## A worked example: biaxial strain in the (001) plane and the in-plane stress of Ti2SiGe (Pmmm)

Our question: at what biaxial strain in the (001) plane does the in-plane stress of Ti2SiGe (Pmmm) reach −2.24 GPa, within 0.40 GPa? We answer it with PBEsol calculations in VASP. Runs are possible at -1.5, -0.75, +0.75 and +1.5 %, and at no other setting.

Run one, at +1.5 %, gives 3.14 GPa.

Physics tells us that more stretching needs more tensile stress. The value is too high, so we step to +0.75 %. The result is 1.79 GPa.

Draw a straight line through the last two runs. It reaches the target at about −1.49 %. The nearest available setting is −1.5 %. It gives −4.14 GPa.

Fit a straight line to the last two points. The target falls at roughly −0.78 %. So we run at −0.75 %, the nearest setting. We get −2.04 GPa.

This is close enough to the target of −2.24 GPa. We stop here.